Screening sheets that contain cadmium for a target ionisation energy

Candidates come from a set of 9 sheets that contain cadmium, and HSE06 calculations in VASP 6.6.1 give the ionisation energy of each in turn until one reaches 6.876 eV, within 0.090 eV. All calculations use structures relaxed beforehand with PBE+D3(BJ). For each candidate, earlier calculations supply the band gap, shown in the table that follows.

```
candidate                            form  band gap (eV)
ZnCdP2S6                     single layer           3.36
MgCdBr2Cl2                   single layer           4.92
CdPbI4                       single layer           3.17
MgCdCl4                      single layer           5.69
CdI2                             3 layers           3.28
CdBr2                            2 layers           4.28
CdF2                         single layer           5.90
Cd2AsI                       single layer           1.07
CdCl2       parallel, Cl over a deeper Cl           5.17
```

Earlier results for sheets that contain cadmium show that those with a larger band gap mostly have a higher ionisation energy. This guides the choice of the next candidate.

We start with CdBr2, which gives 8.034 eV. Too high, so we turn to CdPbI4, whose band gap of 3.17 eV is smaller. It gives 6.663 eV. From a straight line through the two latest points, the target lies at a band gap of about 3.34 eV. Among the rest, ZnCdP2S6 with 3.36 eV is closest. It returns 6.831 eV. With this result, the crystal matches the target, and the search finishes.